For Ni3Pt2 (C2/m), we look for the share of Ni replaced by Pd that gives a lattice parameter b of 3.67 Å within 0.01 Å. The lattice parameter b is calculated with EAM, using LAMMPS. Only the following settings can be used in a run: 0, 33.3, 66.7 and 100 %.

At 33.3 %, the first run gives 3.75 Å.

The value is above the target. With only one run we cannot tell which way to move, so we try 100 %. The result is 3.89 Å.

The last step went the wrong way. The next run is on the other side, at 0 %. It gives 3.67 Å.

The result meets the target of 3.67 Å within the tolerance. The search stops here.